For InB3As2N2 (R3m), the aim is a volume per atom of 10.94 Å³, within 0.05 Å³, and the pressure needed for it is sought through calculations with LDA in CP2K. Runs could be performed at 0, 4, 8, 12 and 16 GPa and at no other settings.

To begin with, a run at 8 GPa gives 11.40 Å³. The value so far was too high. Since pressure lowers the volume per atom, the next run moved to 16 GPa, which gave 10.95 Å³. Since this is within the tolerance of the target value, the search was complete after two runs.